The search seeks, among 11 crystals of space group P-42m, one with a band gap of 0.54 eV to within 0.09 eV, calculating each candidate in turn with PBE in SIESTA.

The table lists the mean nearest-neighbour distance of each candidate as obtained in earlier calculations.

| candidate | mean nearest-neighbour distance (Å) |
|---|---|
| Al2GaBAs4 | 2.30 |
| MgZn2SnO4 | 2.07 |
| BaNaGaIn2P4 | 2.66 |
| Li6WSiTe8 | 2.65 |
| ScGaB2N4 | 1.75 |
| Li3PSe2S2 | 2.29 |
| MgZn2GeO4 | 2.04 |
| Cd3Hg3P4 | 2.72 |
| Si5Sn2C | 2.22 |
| Zr2HfTiO8 | 2.01 |
| CaMgZn2O4 | 2.04 |

In earlier results for crystals of space group P-42m, those with a larger mean nearest-neighbour distance mostly showed a smaller band gap. Candidates are chosen with this in mind.

The first candidate, CaMgZn2O4, gives a band gap of 1.96 eV.

The value is too high. Al2GaBAs4 is calculated next, because its mean nearest-neighbour distance of 2.30 Å is larger. The result is 0.59 eV.

The search ends with Al2GaBAs4, whose value of 0.59 eV meets the target.